We seek the strain along [110] under uniaxial stress at which NaBr (rock salt) has a transverse strain of −0.6 %, to within 0.1 %. The answer comes from LDA calculations run in CP2K. No settings other than -2, -1, +1 and +2 % can be run.

The first setting tried is −2 %. It gives 0.6 %. The value so far is too high. It is known that a crystal that is stretched in one direction usually shrinks across it. The next run therefore uses +1 %, which gives −0.3 %. Fitting a straight line through the last two runs suggests about +2.0 %. At +2 %, the nearest available setting, the value is −0.6 %. With this value the target is reached within the tolerance. The search is complete.